## Selecting from crystals of two elements by density

Task: among 11 crystals of two elements, identify one whose density is 7.442 g/cm³ to within 0.200 g/cm³. The density is obtained with r2SCAN+rVV10 calculations in VASP, one crystal at a time.

Known values of mean atomic mass for the candidates:

| candidate | mean atomic mass (u) |
|---|---|
| PtS2 (R3m) | 86 |
| CdO2 (P-6m2) | 48 |
| NaI (zinc blende) | 75 |
| WS2 (rutile) | 83 |
| NiO (rock salt) | 37 |
| PbS2 (fluorite) | 90 |
| MoS2 (Ibam) | 53 |
| Be2Si (antifluorite) | 15 |
| SnS (Pnma) | 75 |
| MgSe2 (Pa-3) | 61 |
| CdTe (CsCl type) | 120 |

We are guided by earlier results for crystals of two elements: where the mean atomic mass is higher, the density is mostly higher as well.

First, Be2Si: 2.077 g/cm³.

Since the value falls short of the target, we choose a higher mean atomic mass: PbS2 (90 u), which gives 6.002 g/cm³.

From the last two results, a straight line places the target at about 118 u in mean atomic mass. We take CdTe (120 u) and obtain 7.597 g/cm³.

The target of 7.442 g/cm³ is met by CdTe (7.597 g/cm³), after three runs.